We want the strain along [0001] under uniaxial stress that brings the mean nearest-neighbour distance of Mg2ZnO3 (P-3m1) to 2.105 Å, with a tolerance of 0.001 Å. To find it, we run calculations with PBEsol in the unnamed code at several settings. Only the settings -1.6, -0.8, 0, +0.8 and +1.6 % are open to us, so we work with these.

Our first try is at 0 %, and it comes out at 2.107 Å. So far the result is too high. Here it helps that stretching a crystal usually moves its atoms apart. Following that, we move to −0.8 %, which gives 2.104 Å. This meets the target of 2.105 Å within the tolerance, which took two runs in all.